To find a crystal among 12 crystals of two elements with an effective electron mass of 0.341 mₑ (within 0.020 mₑ), I calculated candidates one at a time using revPBE in GPAW 26.7.0.

For each candidate, the band gap is available from earlier calculations:

```json
[
  {"candidate": "CdF2", "structure": "fluorite", "band gap (eV)": 2.935},
  {"candidate": "MgF2", "structure": "fluorite", "band gap (eV)": 6.215},
  {"candidate": "SrF2", "structure": "fluorite", "band gap (eV)": 6.842},
  {"candidate": "SiC", "structure": "P6_3mc", "band gap (eV)": 2.224},
  {"candidate": "SnC", "structure": "zinc blende", "band gap (eV)": 0.548},
  {"candidate": "CdTe", "structure": "wurtzite", "band gap (eV)": 0.654},
  {"candidate": "CaF2", "structure": "fluorite", "band gap (eV)": 7.182},
  {"candidate": "GaP", "structure": "zinc blende", "band gap (eV)": 1.411},
  {"candidate": "AlP", "structure": "zinc blende", "band gap (eV)": 1.720},
  {"candidate": "BaF2", "structure": "fluorite", "band gap (eV)": 6.749},
  {"candidate": "HfC", "structure": "zinc blende", "band gap (eV)": 0.349},
  {"candidate": "SiC", "structure": "zinc blende", "band gap (eV)": 1.386}
]
```

For crystals of two elements, earlier results suggest that a larger band gap usually comes with a larger effective electron mass, so the choice follows that trend.

The first candidate is SnC, and its effective electron mass comes out as 0.054 mₑ. That is too low, so a crystal with a larger band gap comes next: MgF2, whose band gap is 6.215 eV. It gives 0.498 mₑ. That is too high, so a crystal with a smaller band gap comes next: CdF2, whose band gap is 2.935 eV. It gives 0.388 mₑ. The last two results, joined by a straight line, reach the target at a band gap of about 1.534 eV. So next is GaP, with 1.411 eV, giving 0.093 mₑ. Based on a straight line through the previous two results, a band gap of about 2.692 eV should do it. That makes SiC (P6_3mc) (2.224 eV) the best choice left, and it gives 0.355 mₑ. Close enough: this is the crystal that was wanted.